The question here is which of 11 crystals of three elements reaches a formation energy of -0.4349 eV/atom, within 0.0600 eV/atom. Candidates are calculated one after the other with r2SCAN, using VASP 6.6.1. For each candidate, the mean nearest-neighbour distance is already known from previous calculations. These values are listed below.

| candidate | mean nearest-neighbour distance (Å) |
|---|---|
| HfNb2N3 (C2/m) | 2.185 |
| Li2NbSe2 (Fmm2) | 2.547 |
| AlAuO2 (P3m1) | 1.885 |
| HfNbC2 (P-6m2) | 2.262 |
| In3SbP2 (I-4m2) | 2.621 |
| Cr3Mo3Ge2 (R32) | 2.437 |
| TlCu2Se2 (I4/mmm) | 2.645 |
| Co2Pd3Si10 (I4/mmm) | 2.369 |
| TiVB2 (Amm2) | 2.041 |
| Co3Pt2Si10 (I4/mmm) | 2.324 |
| AlCuRu2 (Heusler) | 2.565 |

Among crystals of three elements, earlier results suggest that a larger mean nearest-neighbour distance mostly goes with a higher formation energy. The search uses this to choose the next candidate.

The search starts with HfNbC2, whose formation energy turns out to be -0.7768 eV/atom. That is below the target. The next candidate therefore has a larger mean nearest-neighbour distance: Co2Pd3Si10, at 2.369 Å, which gives -0.2826 eV/atom. Drawing a straight line through the last two points gives a mean nearest-neighbour distance of roughly 2.336 Å for the target, and the nearest remaining candidate, Co3Pt2Si10 (2.324 Å), yields -0.4436 eV/atom. With this result the search is complete. It took three runs in total.